For Hf2GeSnO8 (Cmmm), the biaxial strain in the (010) plane was varied to bring the band gap to 4.700 eV, within 0.030 eV. Each run was a PBE0@PBE calculation in GPAW. The atomic positions and cell shapes came from an earlier relaxation with r2SCAN. For this question, the available settings were -1.5, -0.75, 0, +0.75 and +1.5 %, and each run used one of these values.

A first run was made at 0 %. It gave 4.557 eV. The value was below the target. Since one run could not show the direction, a second run was made at -1.5 %, which gave 4.848 eV.

A straight line through the last two runs reached the target at about -0.74 %. The nearest available setting was -0.75 %, which gave 4.715 eV. Since this lay within the tolerance, no further runs were needed, and three runs had been made in total.